Adjusting strain along [001] under uniaxial stress to reach a chosen volume per atom in V4GaS8 (F-43m)

Goal for V4GaS8 (F-43m): find the strain along [001] under uniaxial stress that gives a volume per atom of 17.639 Å³, to within 0.007 Å³. Runs are done in the chgnet package at the CHGNet 0.3.0 level. The available settings are -1.2, 0, +1.2 and +2.4 %, and no others can be run.

Run 1, at +1.2 %, yields 17.673 Å³.
Stretching a crystal usually gives it more volume. With the value too high, that points to -1.2 % as the next setting. Result: 17.589 Å³.
A straight line through the last two runs reaches the target at about +0.2 %. The nearest available setting is 0 %, which gives 17.642 Å³.
This meets the target of 17.639 Å³. Search ends.